**Finding the biaxial strain in the (001) plane at which Ta3NbO10 (Pm) reaches a target density**

For Ta3NbO10 (Pm), the aim is to find the biaxial strain in the (001) plane at which the density comes to 7.123 g/cm³, within 0.010 g/cm³, using LDA calculations in the unnamed plane-wave code. Within this work, runs are possible at -1.6, -0.8, 0, +0.8 and +1.6 % and at no other settings.

First, 0 % is tried, giving 6.989 g/cm³.

It is known that stretching a crystal usually lowers its density. With the present value too low, the next run therefore uses -0.8 %, which yields 7.058 g/cm³.

From a straight line through the last two points, about -1.55 % should reach the target. Running at the nearest setting, -1.6 %, gives 7.126 g/cm³.

This is within the tolerance, so the search ends here.